**Which of the crystals that contain germanium has the wanted mean nearest-neighbour distance**

Goal: among 13 crystals that contain germanium, find one whose mean nearest-neighbour distance is 1.9443 Å within 0.0300 Å. Method: PBEsol calculations in VASP, one candidate after another. The mean atomic mass is known for all candidates and is given below.

```
candidate	structure	mean atomic mass (u)
Ti2TaPd3SiGe2	Pm	85.5
Ge7C	P-43m	65.1
MnAg2GeSe4	I-42m	82.4
Pt3SiGe	Cmcm	137.2
PtGe3S4	Pmmm	67.7
Ge2OF2	P4_2/nmc	39.9
GeSnS2	P4/mmm	63.9
NbGe2B	P3m1	62.2
ScNbGe2O8	I-4	34.3
Sc2GeTe4	I-4m2	96.1
MnCrGeP	P3m1	52.6
Si2Ge3SnP8	Pm	45.8
Zn2GeSnN4	Pc	47.3
```

Earlier results for crystals that contain germanium show that those with a higher mean atomic mass mostly have a larger mean nearest-neighbour distance. This rule guides the choice of the next candidate.

1. Candidate 1 is MnCrGeP, with a calculated mean nearest-neighbour distance of 2.3065 Å.
2. Too high. Following the rule of thumb, we pick ScNbGe2O8, with a lower mean atomic mass of 34.3 u. The result is 1.8305 Å.
3. Linear estimate from the last two results: mean atomic mass about 38.7 u. The nearest remaining candidate, Ge2OF2 at 39.9 u, gives 1.9606 Å.

The result lies within the tolerance around the target, which makes this crystal the answer to the search.